Finding a target density among crystals that contain iodine

Which of 13 crystals that contain iodine has a density of 5.579 g/cm³, within 0.070 g/cm³? I calculate the density with r2SCAN+rVV10 in the unnamed code, one candidate at a time.

The following table gives the known mean atomic mass of every candidate.

| candidate | mean atomic mass (u) |
|---|---|
| SnI2 (R-3m) | 124.2 |
| SnPb2I6 (P-3m1) | 143.8 |
| Pb3I5Br (P3m1) | 148.4 |
| CdI2 (CdI2 type) | 122.1 |
| H2C6S2I2O (P-1) | 31.4 |
| CaPb3I8 (P-3m1) | 139.7 |
| LuPbAsI2 (P-6m2) | 142.2 |
| BiI (rock salt) | 167.9 |
| BiI (zinc blende) | 167.9 |
| PbI2 (P6_3mc) | 153.7 |
| PbI2 (P3m1) | 153.7 |
| CaPbI4 (P2/m) | 125.8 |
| PdIClO8 (R3) | 36.1 |

I choose the candidates using a trend from earlier results: among crystals that contain iodine, the density is mostly higher where the mean atomic mass is higher.

For SnI2, the first candidate, I get a density of 5.067 g/cm³. Too low. The next candidate should have a higher mean atomic mass, so I pick Pb3I5Br (148.4 u), which gives 5.970 g/cm³. I draw a straight line through the last two points and read off a mean atomic mass of about 137.9 u. Among those left, CaPb3I8 (139.7 u) is nearest, and I get 5.535 g/cm³. This is the crystal I was after, which ends the search.